I now ask what biaxial strain in the (001) plane brings the mean nearest-neighbour distance of LaAlO3 (cubic perovskite) to 2.055 Å, allowing a tolerance of 0.001 Å. To find out, I carried out a series of PBE calculations in SIESTA. The available data are limited to the settings -1, 0, +1 and +2 %.

The run at 0 %, with which I began, gives 2.069 Å. The value so far is too high. Since stretching a crystal usually moves its atoms apart, I move to -1 %, which gives 2.055 Å. That is close enough to 2.055 Å, and the search is complete.